Finding the biaxial strain in the (010) plane that gives Ge2TeSe (Pmn2_1) a target band gap

This search asks at which biaxial strain in the (010) plane the band gap of Ge2TeSe (Pmn2_1) reaches 1.220 eV, within 0.030 eV. G0W0@HSE06 calculations in VASP 6.6.1 answer it. All structures use geometries that r2SCAN+rVV10 relaxed beforehand. A run is possible at -1.2, 0, +1.2 and +2.4 %, and at no setting in between or beyond.

The first run, at 0 %, gives 0.788 eV. Since the value is too low and one run gives no direction, the next run goes to −1.2 %. It returns 0.521 eV. A linear estimate from the last two runs puts the target near +1.9 %. We run at +2.4 %, the closest setting available, and obtain 1.200 eV. With this result inside the tolerance, the search is complete.